For ZrO2 (P4_2/nmc), which biaxial strain in the (001) plane brings the band gap to 3.4 eV, within 0.1 eV? We calculate it with RPBE, using PySCF 2.15.1. The crystal structures were relaxed beforehand with PBE, a different method from the one used here. The settings we can actually compute are -3, -1.5, 0, +1.5 and +3 %, and no others.

Run one, at 0 %: 4.0 eV. This is above the target, and one run is not enough to know which way to move. At −3 % the result is 4.3 eV. That made it worse. Going the other way, to +1.5 %, gives 3.7 eV. Drawing a line through the last two points puts the target near +3.8 %. We take +3 %, the closest option, and get 3.5 eV. This is close enough to 3.4 eV, within the tolerance. The search ends after four runs.